At what pressure does the lattice parameter a of K2TaNbO6 (P4/mmm) come to 3.9314 Å, within 0.0030 Å? The runs below, done with PET-MAD-S 1.6+D3(BJ) in UPET 0.3.1, answer this. I should say that runs are possible at 0, 2, 4 and 8 GPa and at nothing in between.

I started at 0 GPa, which gave 3.9865 Å.
Up to now the value is too high. It is known that pressure usually shortens the lattice parameters. Following that, the search moves on to 2 GPa, where the result is 3.9716 Å.
Drawing a straight line through the last two results puts the target at roughly 7.4 GPa. The closest setting I could use was 8 GPa, and it gave 3.9311 Å.
That meets the target within the tolerance, so there was no need to go further. In all, the search used three runs.